### Using the pressure to reach a target shortest interatomic distance for InAs (zinc blende)

The task: find the pressure at which InAs (zinc blende) has a shortest interatomic distance of 2.559 Å, give or take 0.020 Å. Calculations with PBE, run in the unnamed code, will answer it. Keep in mind that runs can only be done at the following settings: -2, -1, 0, 1.8, 4.2, 9, 18, 30, 45 and 60 GPa.

As a first run, we take 1.8 GPa. This gives 2.648 Å.

So far the value is too high. Since pressure usually brings the atoms closer together, the next setting should lie on the side this points to, so we try 30 GPa. It gives 2.421 Å.

From the last two runs, a linear estimate puts the target at roughly 12.9 GPa. We take 9 GPa, the nearest available setting, and obtain 2.561 Å.

This result is close enough to the target of 2.559 Å, and the search stops here after three runs.